**Search over share of V replaced by Ti for the density of states near the Fermi level of VO2 (P4_2/mnm)**

Looking for the share of V replaced by Ti that gives VO2 (P4_2/mnm) a density of states near the Fermi level of 0.401 states/eV per atom (within 0.040 states/eV per atom). Using GAM in VASP 6.6.1. Crystal structures: relaxed with r2SCAN first. The values here were calculated on those. Settings are limited to 0, 25, 50 and 75 %. Other values cannot be run.

First calculation at 50 % gives 0.312 states/eV per atom.

Too low. Probe at 75 % to find the direction. It gives 0.276 states/eV per atom.

Last step made it worse. Reversed to 25 %. Value: 0.500 states/eV per atom.

None of the settings gives a result within the tolerance. The target, 0.401 states/eV per atom, lies between the results of the neighbours 25 % and 50 %. 50 % is nearest, with 0.312 states/eV per atom. A straight line between them gives about 38 % at the target.